Using PBE in VASP, we will search for the share of Se replaced by S at which the lattice parameter b of ScSbTeSe2 (single layer) comes to 6.945 Å, allowing a deviation of 0.008 Å. In this tutorial, the only settings we can run are 0, 25, 50, 75 and 100 %.

At 0 %, the first run comes out at 7.073 Å. At this point the search has one direction open: the first run used an end setting and its value was too high. So 25 % is next, and it gives 7.031 Å. Using a straight line through the two latest results, the estimate is about 76 %. The closest setting we can use is 75 %, and it yields 6.946 Å. Here the result matches the target of 6.945 Å within the tolerance, and the search ends.

Below, each run from the steps above appears once, in the same order as in the text.

```
share replaced (%)  b (Å)
0                   7.073
25                  7.031
75                  6.946
```